Selecting a crystal by estimated Vickers hardness from a set of crystals that contain aluminium

Consider 9 crystals that contain aluminium. Using PET-MAD-S 1.6 in UPET, we calculate the estimated Vickers hardness candidate by candidate until one reaches 4.1 GPa within 0.1 GPa.

Earlier calculations give the formation energy of each candidate, as listed in the table below.

```
candidate          formation energy (eV/atom)
Al5Sb3As2 (R3m)                         −0.36
Al7As6P (R3)                            −0.63
Al2SbAs (R3m)                           −0.40
GaAlAs2 (P3m1)                          −0.52
AlIn2SbP2 (I-4m2)                       −0.37
Al3As2P (I-4m2)                         −0.65
Al5GaSb6 (P31m)                         −0.25
Al3GaInAs5 (R3m)                        −0.52
Al2In4As3N3 (Cm)                        −0.38
```

Earlier results for crystals that contain aluminium show that formation energy and estimated Vickers hardness mostly move in opposite directions, so that a higher formation energy tends to go with a smaller value of estimated Vickers hardness. We use this to guide the choice among the candidates.

For Al5Sb3As2, our first candidate, the result is 4.7 GPa. Since the result is too high, we choose Al5GaSb6, whose formation energy of −0.25 eV/atom is higher. The calculation gives 4.2 GPa. This crystal is therefore the one we were looking for.